**Search for a target band gap among crystals of space group Cm**

The aim is to find, among 15 crystals of space group Cm, one with a band gap of 3.8 eV within 0.1 eV. Candidates are calculated one after the other with GLLB-SC in GPAW. All calculations start from structures relaxed with rev-vdW-DF2. The following table lists the mean atomic mass of each candidate, which is already available.

```
candidate    mean atomic mass (u)
ZnGeSn2O4                    54.9
Sn2BiSb3Te8                 130.9
Mo4Te7S                     109.1
Sn4AsClF4                    66.1
Ge4TeSeS2                    70.2
Ge8TeSe3S4                   67.1
GeSnSb4Te8                  121.4
Ge2Sb4Te7Se                 114.6
Mo2Te3S                     101.1
GeSn3O4                      61.6
BiSbSe2S                    104.1
WTeS                        114.5
GePbO2                       78.0
Ge2BiSb3S8                   69.7
Mg3GeO4                      26.2
```

The choice is guided by earlier results for crystals of space group Cm, in which a higher mean atomic mass mostly coincides with a smaller band gap.

1. The search begins with Sn4AsClF4. Its band gap is 1.1 eV.
2. The value is too low, so we turn to Mg3GeO4, whose mean atomic mass is lower at 26.2 u. Its result is 3.8 eV.

This result lies within the tolerance, so this crystal is the one looked for.